One candidate at a time, calculations with r2SCAN in VASP 6.6.1 determine the minimum direct gap until one of 12 crystals that contain silicon gives 2.5 eV within 0.1 eV.

Each candidate already has a calculated mean nearest-neighbour distance from earlier work, listed here:

| candidate | structure | mean nearest-neighbour distance (Å) |
|---|---|---|
| ScSiO | R-3m | 2.198 |
| SiGe2 | Imma | 2.409 |
| SiSn5C6 | P31m | 2.053 |
| MgSiAsP | I2_12_12_1 | 2.357 |
| ZrSiS4 | I4_1/amd | 2.206 |
| HfSiO4 | P-3m1 | 1.735 |
| ZrHf2SiO8 | Pm | 1.949 |
| Hf3Si3N8 | Imm2 | 1.866 |
| CuAgHgSiS4 | I-4 | 2.267 |
| Hf3SiGe2N8 | Pm | 1.870 |
| SiPbC2 | P6_3mc | 1.972 |
| Zr3Si5C8 | P-4 | 1.957 |

For crystals that contain silicon, earlier results link a larger mean nearest-neighbour distance to a smaller minimum direct gap in most cases. The choice of the next candidate follows this trend.

Starting with SiPbC2, the search obtains 0.8 eV.

The result falls short of the target. The search moves to a smaller mean nearest-neighbour distance and takes Hf3Si3N8 (1.866 Å), which gives 2.5 eV.

The search ends here, after two runs, with this crystal as the answer.